# AlGa2As3 (P-4m2): adjusting the biaxial strain in the (110) plane to match a given band gap

We want the biaxial strain in the (110) plane that brings the band gap of AlGa2As3 (P-4m2) to 0.60 eV, with a tolerance of 0.03 eV. To find it, we run calculations with PBEsol in GPAW 26.7.0 at several settings. Keep in mind that results can be obtained for 0, +1.5, +3 and +4.5 % only, so those are the settings we can check.

Run one is at 0 % and yields 0.80 eV.

We began at one end of the range and got a value above the target. The search can only continue in one direction now. Trying +3 % gives 0.40 eV.

From the last two results, a straight line suggests about +1.5 %. So we try +1.5 %, the nearest available setting. The result is 0.60 eV.

The result falls within the tolerance, so the search is finished after three runs.

All of the runs so far are collected in the following table, listed in the order they were made.

| strain (%) | band gap (eV) |
|---|---|
| 0 | 0.80 |
| 3 | 0.40 |
| 1.5 | 0.60 |